This section asks which strain along [0001] under uniaxial stress gives Si3N4 (P6_3/m) a minimum direct gap of 4.050 eV, within 0.030 eV, and answers it with LDA calculations in Quantum ESPRESSO. Relaxation of the crystal structures had been done with r2SCAN before the present calculations. Calculations can be done at -2, -1, 0, +1 and +2 % and at no other setting.

The search begins at 0 %, with a result of 4.359 eV. With the value too high and the direction unknown after one run, the next run is at +1 %. It yields 4.219 eV. A linear estimate from the last two runs puts the target at about +2.2 %. The nearest available setting, +2 %, gives 4.054 eV. This is within the tolerance, and the search ends.